Question: which of 9 crystals of space group P4mm has a band gap of 3.3 eV, within 0.1 eV? The band gap is calculated one candidate at a time with r2SCAN in the unnamed plane-wave code. Each candidate's volume per atom is already known from earlier calculations, as listed below.

```
candidate  volume per atom (Å³)
GdN                       13.76
GdO                       13.43
TiCo                      13.35
KTaO3                     12.71
KNbO3                     12.98
Al3Cu                     14.71
SnSe                      27.27
PbTiO3                    13.25
CaO                       12.23
```

For crystals of space group P4mm, earlier results link volume per atom and band gap: where the volume per atom is larger, the band gap is mostly smaller. This sets the order of the search.

The first candidate is KTaO3. Its band gap comes out as 2.6 eV. To bring the value up, CaO is chosen for its smaller volume per atom (12.23 Å³). Result: 3.3 eV. This crystal matches the target within the tolerance, which ends the search after two runs.